Adjustment of share of W replaced by Mo to reach a specified volume per atom for WN (WC type)

For WN (WC type), the share of W replaced by Mo yielding a volume per atom of 10.14 Å³ to within 0.01 Å³ is sought. r2SCAN+SOC calculations with the unnamed plane-wave code are used for this purpose. Calculations were restricted to 0, 25, 50, 75 and 100 %.

The search is started at 100 %, where 10.07 Å³ is obtained. The value from the first run at an extreme setting was found to be too low, which left settings on one side only. 75 % was taken next and gave 10.12 Å³. The change was in the correct direction yet insufficient. A run further along, at 25 %, yields 10.17 Å³. A straight line through the last two runs reaches the target at about 55 %. The nearest available setting, 50 %, gives 10.14 Å³. The tolerance is therefore satisfied, and the search was completed after four runs.